Among 13 crystals of space group R3 that contain oxygen, I looked for one with a minimum optical phonon frequency of 88.2 cm⁻¹ (within 3.0 cm⁻¹), calculating the candidates one after another with SevenNet-0 in SevenNet 0.13.0. For all candidates the mean atomic mass is known in advance, as shown in the following table.

| candidate | mean atomic mass (u) |
|---|---|
| ScAlInBiO6 | 49.17 |
| NaNb2AgO6 | 41.27 |
| Ni3SeO6 | 35.10 |
| Sc2FeRuO6 | 34.28 |
| Ba3Mg2CdB3O9F3 | 38.40 |
| NaH6SeO6F | 14.87 |
| LiTi2InO6 | 31.35 |
| KNaBi2O6 | 57.60 |
| Li7HfO6 | 23.08 |
| LuAl3O6 | 35.19 |
| LuSc3Al2Ga2O12 | 34.76 |
| MgHfCdGeO6 | 48.38 |
| LaFe2BiO6 | 55.56 |

Among crystals of space group R3 that contain oxygen, earlier results indicate that a higher mean atomic mass usually goes with a lower minimum optical phonon frequency. That trend is used to guide the search. Starting with Ni3SeO6, the calculation gives 147.9 cm⁻¹. That is too high, so the next candidate should have a mean atomic mass that is higher: LaFe2BiO6, with 55.56 u. It gives 81.8 cm⁻¹. The result is too low, so a crystal whose mean atomic mass is lower comes next. That is ScAlInBiO6 (49.17 u), which gives 77.0 cm⁻¹. The result for ScAlInBiO6 moved away from the target, against the rule of thumb, so the mean atomic mass is evidently not all that matters. The search continues regardless. As the result lies below the target, the search continues with MgHfCdGeO6, where the mean atomic mass is lower at 48.38 u, and obtains 86.3 cm⁻¹. This crystal fits the requirement, so no further candidates need to be checked.